At what share of Se replaced by S does the volume per atom of PbSe2 (I4/mcm) reach 23.490 Å³, within 0.200 Å³? We answer this with LDA calculations in SIESTA 5.4.2. The settings open to us are limited to 0, 25, 50, 75 and 100 %.

At 0 % the result is 26.172 Å³. Starting from an extreme setting gave a value above the target. That leaves only the settings on one side, and 50 % comes next, at 24.397 Å³. From the last two runs, a linear estimate gives roughly 76 %. The run at 75 %, the closest available, yields 23.539 Å³. That is within the tolerance of the target, so the search stops here.